At what pressure is the minimum direct gap of YAlO3 (P3m1) equal to 3.28 eV, within 0.02 eV? PBEsol calculations in VASP 6.6.1 give the answer. Calculations can be done at 0, 2, 4 and 6 GPa and at no other setting.

At 0 GPa the result is 3.05 eV. Starting at the extreme setting left a value that is too low. Every remaining setting lies on one side. The next run uses 2 GPa and gives 3.17 eV.

A straight line through the last two runs reaches the target at about 3.8 GPa. The nearest available setting is 4 GPa, which gives 3.29 eV. This is within the tolerance of the target, so the search ends.